**Searching among crystals of space group P3m1 that contain silicon for a chosen transverse speed of sound**

This search covers 10 crystals of space group P3m1 that contain silicon. The aim is a transverse speed of sound of 2.6 km/s, within 0.1 km/s, calculated with r2SCAN in the unnamed plane-wave code, one crystal after another. The mean nearest-neighbour distances of the candidates come from earlier calculations and are listed below.

```
candidate  mean nearest-neighbour distance (Å)
ZrTa2SiC4                                2.013
TiNbSi                                   2.525
Si5Sn                                    2.388
HfTa2SiC4                                2.013
SiSnC2                                   1.954
TiSiC2                                   1.934
ZrNbSi                                   2.572
LiCoIrSi                                 2.359
Si5Ge                                    2.362
SiPbC2                                   1.974
```

For crystals of space group P3m1 that contain silicon, earlier results link a larger mean nearest-neighbour distance to a lower transverse speed of sound in most cases. That guides which candidate comes next.

We begin the search at ZrTa2SiC4, which yields 2.8 km/s. Too high. We pick LiCoIrSi with a larger mean nearest-neighbour distance of 2.359 Å and obtain 3.5 km/s. The value for LiCoIrSi drifts away from the target. The mean nearest-neighbour distance guides the search only in part, and we proceed. Since the value is too high, we try TiNbSi, which has a larger mean nearest-neighbour distance (2.525 Å). Result: 2.5 km/s. This is the crystal we want, and the search ends.